Adjusting the biaxial strain in the (11-20) plane to obtain the required in-plane stress in InAlN2 (P3m1)

The aim is to find the biaxial strain in the (11-20) plane at which the in-plane stress of InAlN2 (P3m1) reaches -5.83 GPa, to within 0.60 GPa. This is answered with PET-OMat-S calculations in UPET 0.3.1. The available runs are restricted to -2, -1, +1 and +2 %.

Run one is made at +2 % and gives 5.97 GPa. The value so far is too high. Since more stretching needs more tensile stress, the next setting lies on the side this indicates, and +1 % gives 3.03 GPa.

A straight line through the last two runs reaches the target at about -2.0 %. The nearest available setting is -2 %, which gives -6.01 GPa. That lies within tolerance of the target of -5.83 GPa, and the search stops after three runs.

The following table sets out all of the runs above, in the order in which they were performed.

\begin{tabular}{lr}
\hline
strain (\%) & in-plane stress (GPa) \\
\hline
2 & 5.97 \\
1 & 3.03 \\
-2 & -6.01 \\
\hline
\end{tabular}